Among 9 crystals that contain titanium, we seek one whose formation energy is 0.2395 eV/atom, within 0.0500 eV/atom. Calculations with PET-OMat-S in UPET 0.3.1 check the candidates one at a time.

For each candidate, the mean nearest-neighbour distance comes from earlier calculations. They are listed here.

```
candidate	structure	mean nearest-neighbour distance (Å)
HfTiVN3	C2/m	2.104
Ti3NbCo12	Cmmm	2.520
Ti2SiTe6	C2/m	2.754
Sc3TiN4	Pm-3m	2.221
Ti2NiCN2	P3m1	1.994
TiAl3	C2/m	2.777
Ti2GaMo	P4/mmm	2.733
MgTi	WC type	2.911
HfTi3Si8	C222	2.556
```

For crystals that contain titanium, earlier results point one way. When the mean nearest-neighbour distance is larger, the formation energy is mostly higher too. That helps decide which candidate to try.

First up is Sc3TiN4, with a formation energy of -1.9048 eV/atom.

To bring the value up, we need a larger mean nearest-neighbour distance. MgTi has 2.911 Å and gives 0.2054 eV/atom.

This is the crystal the search was looking for.